Our task is to find, among 11 crystals that contain aluminium, a crystal whose band gap equals 0.9 eV within 0.1 eV. Calculations with G0W0@PBE in ABINIT are carried out for one candidate at a time. The crystal structures used here had previously been relaxed with PBE.

We have at our disposal the mean atomic mass of each candidate, listed in the table below.

| candidate | mean atomic mass (u) |
|---|---|
| InAlN2 (P-4m2) | 42.5 |
| AlBPN (P3m1) | 20.7 |
| Al2GaSb3 (P3m1) | 81.5 |
| Al2GaP3 (P3m1) | 36.1 |
| InAlN2 (P4/mmm) | 42.5 |
| AlGa2As3 (P3m1) | 65.2 |
| Al2GaAs3 (P3m1) | 58.1 |
| Al2GaN3 (P3m1) | 27.6 |
| GaAlP2 (P3m1) | 39.7 |
| AlBN2 (P3m1) | 16.5 |
| Al3AsP2 (P3m1) | 36.3 |

For crystals that contain aluminium, earlier results indicate that the band gap is mostly smaller where the mean atomic mass is higher. The choice of candidate is guided accordingly.

For InAlN2 (P-4m2), the first candidate, the band gap is found to be 1.8 eV.

The result exceeds the target. We therefore turn to Al2GaAs3, whose mean atomic mass is higher at 58.1 u, and obtain 1.5 eV.

This is too high, so a crystal with a higher mean atomic mass is taken next: AlGa2As3, with a mean atomic mass of 65.2 u. It gives 0.9 eV.

The value is within the tolerance of the target, and this crystal is the one sought.